Matching a target band gap within a set of crystals of space group R3 that contain oxygen

We search 12 crystals of space group R3 that contain oxygen for a crystal with a band gap of 5.215 eV, accepting deviations up to 0.100 eV. Each candidate is calculated separately with PBE0@PBE in GPAW. All calculations start from crystal structures that had been relaxed beforehand with PBE. The following table lists the mean atomic mass of each candidate, which is already known.

| candidate | mean atomic mass (u) |
|---|---|
| NbAgWO6 | 53 |
| Mg2SiGeO6 | 25 |
| ZnCdGeSnO6 | 47 |
| HfZn2SiO6 | 43 |
| Al3InO6 | 29 |
| Mg2HfGeO6 | 40 |
| MgZnSiSnO6 | 33 |
| Al3GaO6 | 25 |
| ZnCdSn2O6 | 51 |
| KLiNb2O6 | 33 |
| ZnCdGe2O6 | 42 |
| Zn2GeSnO6 | 42 |

In earlier results for crystals of space group R3 that contain oxygen, those with a higher mean atomic mass have mostly shown a smaller band gap, and the selection of candidates relies on this.

1. For Mg2SiGeO6, with which the search opens, the result is 5.916 eV.
2. The result is above the target, so we continue with Al3InO6, a candidate with a higher mean atomic mass (29 u), and obtain 5.909 eV.
3. This is too high, so the next candidate should have a higher mean atomic mass. We choose MgZnSiSnO6, whose mean atomic mass is 33 u, and obtain 5.158 eV.

With this value inside the tolerance, the crystal sought has been found, and the search ends after three runs.